# Tuning the density of Al4C3 (R-3m) by biaxial strain in the (0001) plane

We look for the biaxial strain in the (0001) plane that brings the density of Al4C3 (R-3m) to 3.03 g/cm³, to within 0.01 g/cm³, calculating with PBEsol in Quantum ESPRESSO 7.5. Calculations were possible only at -1, -0.5, 0, +0.5 and +1 %.

We start at 0 %, which gives 2.98 g/cm³. The value so far is too low. Since stretching a crystal usually lowers its density, the next setting should lie on the side that corrects this, so we try -1 %, which gives 3.03 g/cm³. The result is within the tolerance, so the search is complete after two runs in total.